We sought the biaxial strain in the (001) plane at which the density of Y2Sc5GaN8 (P4/mmm) reached 5.091 g/cm³ to within 0.010 g/cm³, using SevenNet-l3i5 calculations in SevenNet 0.13.0. The search was limited to the settings for which runs were possible, namely -2, -1, 0, +1 and +2 %.

The first run, at +1 %, gave 4.886 g/cm³. The value was too low. Since stretching a crystal usually lowers its density, the next run used 0 %, which gave 4.954 g/cm³.

Following a straight line through the previous two runs to about -2.0 %, we ran at the nearest setting, -2 %, and obtained 5.089 g/cm³. That met the target. The final setting was -2 %, giving 5.089 g/cm³, after three runs.